### Finding the biaxial strain in the (0001) plane that gives Al2Ga3N5 (R3m) a chosen band gap

The task: find the biaxial strain in the (0001) plane at which Al2Ga3N5 (R3m) has a band gap of 2.830 eV, within 0.008 eV. We calculate with r2SCAN in VASP. The answer has to come from a fixed set of settings, because runs are possible only at -0.75, 0, +0.75 and +1.5 %.

The first run, at 0 %, gives 2.785 eV. The result is below the target. To find the direction, we run at +0.75 % as well, and obtain 2.733 eV. If we draw a straight line through the last two results, it hits the target near -0.65 %. At -0.75 %, the nearest setting, we obtain 2.829 eV. The result matches 2.830 eV within the tolerance, which ends the search.